The question is which of 14 crystals of space group Cm reaches a band gap of 0.9 eV, within 0.2 eV. I compute the candidates one by one with HSE06 in VASP 6.6.1. All structures come from an earlier relaxation with r2SCAN. I already have the mean atomic mass for every candidate, as listed here.

| candidate | mean atomic mass (u) |
|---|---|
| Ge5SnC6 | 46.2 |
| Y3Sc4N7 | 38.9 |
| YScO3 | 36.4 |
| ZrTi2Pb3O9 | 63.5 |
| AlGa5As2P4 | 54.1 |
| NiPd7B4 | 70.6 |
| AlIn2SbAs2 | 88.0 |
| Ge3C5 | 34.7 |
| Ag4TeSeS4 | 76.6 |
| In5SbAs3P | 95.2 |
| MgZn3O4 | 35.6 |
| LuY2ScO6 | 49.4 |
| Y3Sc3AlN7 | 37.6 |
| GeSnSb2Te5 | 119.2 |

For crystals of space group Cm, a higher mean atomic mass has mostly gone with a smaller band gap in earlier results, and this guided my choice.

I start with ZrTi2Pb3O9, whose band gap comes out at 3.4 eV.

That is too high, so I take a crystal with a higher mean atomic mass next: In5SbAs3P, with 95.2 u. It gives 0.4 eV.

A linear estimate from the last two results points to a mean atomic mass near 89.9 u. The closest remaining candidate is AlIn2SbAs2, at 88.0 u, which gives 0.8 eV.

This crystal meets the target of 0.9 eV, which ends the search.